Goal: among 11 crystals of space group C2/m, a crystal with a maximum zone-centre phonon frequency without LO shift of 636.16 cm⁻¹ (within 20.00 cm⁻¹). Each candidate was run singly with PET-OMAD-S in UPET. Values of mean nearest-neighbour distance from earlier calculations, one per candidate:

| candidate | mean nearest-neighbour distance (Å) |
|---|---|
| AgAu6 | 2.868 |
| CaLaAg4Ge4 | 2.666 |
| YSc4InN6 | 2.221 |
| ZrMo5N6 | 2.148 |
| Zr3Ti4N7 | 2.138 |
| Ti2W3 | 2.691 |
| Sc3BiN4 | 2.212 |
| YAg2PS4 | 2.563 |
| Hf4CuAu | 2.857 |
| LaAg2PS4 | 2.565 |
| Ge5Sn2Te7 | 2.974 |

Guide for the choice: in earlier results for crystals of space group C2/m, those with a larger mean nearest-neighbour distance mostly had a lower maximum zone-centre phonon frequency without LO shift.

The search began with YAg2PS4. Result: 296.53 cm⁻¹.

Since the value was too low, the next candidate needed a smaller mean nearest-neighbour distance. Zr3Ti4N7, at 2.138 Å, was run and gave 623.75 cm⁻¹.

That matched the target of 636.16 cm⁻¹ within the tolerance, and the search among crystals stopped here.